Target: a transverse speed of sound of 2.257 km/s, with a tolerance of 0.030 km/s, from a pool of 10 crystals that contain iron. We calculate candidates one by one with PET-OMat-S in UPET. Here is the volume per atom of each candidate, as found in earlier calculations.

| candidate | volume per atom (Å³) |
|---|---|
| TiV2Fe3 (P-3m1) | 12.214 |
| MnFe6NiPt2 (P4mm) | 12.270 |
| Fe3CoPd3 (Cm) | 13.437 |
| Fe5Cu4Pt (P4/mmm) | 12.319 |
| LaFePdGe2 (F222) | 19.061 |
| HfMn3Fe3Si5Ge (P1) | 12.750 |
| LaFe5 (P6/mmm) | 15.438 |
| AlFe4Pd2Bi (R3m) | 14.981 |
| FeCo3Ni (Cm) | 11.013 |
| GdMgFe4 (F-43m) | 15.029 |

Among crystals that contain iron, a larger volume per atom has mostly gone with a lower transverse speed of sound in earlier results. That guides which candidate we try.

The first calculation, for GdMgFe4, gives a transverse speed of sound of 2.523 km/s.

Above the target, so a larger volume per atom is next: LaFe5 with 15.438 Å³. Result: 2.421 km/s.

Since that is too high, we choose LaFePdGe2, with a larger volume per atom of 19.061 Å³, and obtain 2.236 km/s.

That is close enough to 2.257 km/s. This crystal is the answer, and the search took three runs.